Matching a c-axis lattice thermal conductivity at 300 K specification within crystals of space group P6_3/mmc

To find which of 9 crystals of space group P6_3/mmc reaches a c-axis lattice thermal conductivity at 300 K of 84.5 W/(m K) (within 3.0 W/(m K)), candidates were run one by one with PET-OMAD-S in UPET 0.3.1. For guidance, the table gives the already known mean atomic mass of every candidate.

| candidate | mean atomic mass (u) |
|---|---|
| GaAgO2 | 52 |
| Si | 28 |
| Sn | 119 |
| YCuO2 | 46 |
| Ga2O3 | 37 |
| YAgO2 | 57 |
| C | 12 |
| AlAgO2 | 42 |
| AlCuO2 | 31 |

Among crystals of space group P6_3/mmc, a higher mean atomic mass has mostly gone with a lower c-axis lattice thermal conductivity at 300 K in earlier results, and the search uses this as a guide. The first candidate is AlAgO2, and its c-axis lattice thermal conductivity at 300 K comes out as 33.1 W/(m K). That is too low, so a crystal with a lower mean atomic mass is next: Ga2O3, with a mean atomic mass of 37 u. It gives 6.4 W/(m K). Ga2O3 goes against the rule of thumb, showing that mean atomic mass does not fully determine the result. Further candidates follow. With the result too low, the search moves to Si, whose mean atomic mass is 28 u, a lower value. It yields 85.9 W/(m K). This is the crystal the search was looking for, so it ends here.